For SrZn2Sb2 (P-3m1), the density is to be brought to 6.232 g/cm³, within 0.040 g/cm³, by choosing the pressure. Calculations with PBEsol in the unnamed plane-wave code at different settings settle the question. Here the available settings are 0, 2, 4, 6 and 8 GPa, and results exist for no others.

The search opens with a run at 0 GPa, which gives 5.815 g/cm³. The result up to now is too low. It is known that pressure raises the density, so the setting should be changed in that sense, and we therefore try 2 GPa, obtaining 6.044 g/cm³. On a straight line through the last two points, the target lies at about 3.6 GPa. The closest setting we can use is 4 GPa, and there the result is 6.248 g/cm³. With this result inside the tolerance, the search is finished.